The aim is to find the biaxial strain in the (0001) plane at which the volume per atom of Hg6TeSe3S2 (P3m1) reaches 28.18 Å³, within 0.06 Å³. This is determined by calculations with Stillinger-Weber in LAMMPS. Calculations are available only at the following settings: -2, -1, 0, +1 and +2 %.

Starting at 0 %, the calculation returns 27.87 Å³. It is known that stretching a crystal usually gives it more volume. As the value was too low, the search moved to +2 %, and the result was 28.47 Å³. From a straight line through the two latest runs, the target lies at about +1.0 %. The nearest setting available is +1 %. It gives 28.17 Å³. This lies within the tolerance of the target value, and the search ends here.